# Looking through crystals of space group Cmcm for a target value of transverse speed of sound

Using UPET with PET-OMat-S, candidates among 14 crystals of space group Cmcm are calculated one by one until one has a transverse speed of sound of 2.5 km/s, within 0.1 km/s.

The table below gives the volume per atom of the candidates as found in earlier calculations.

```
candidate	volume per atom (Å³)
ScZnCu	16.391
NiB	8.024
Fe3NiB2	8.961
Li2Mg	20.344
AlCoRu	13.019
ThGa	25.883
K4Sb3	41.337
K4Bi3	44.182
VCo2SiGe	13.121
K4As3	34.193
Ni2AuSn	14.852
Na2PdAs2	23.312
ScHf3N	18.532
ZrV2C	12.941
```

Choice of candidate uses a trend from earlier results: among crystals of space group Cmcm, those with a larger volume per atom mostly have a lower transverse speed of sound. For AlCoRu, taken first, the transverse speed of sound is 2.8 km/s. Since the value is too high, a crystal with a larger volume per atom is chosen next. This is ScZnCu, with 16.391 Å³, and it gives 2.5 km/s. This crystal fits the target, and the search ends after two runs.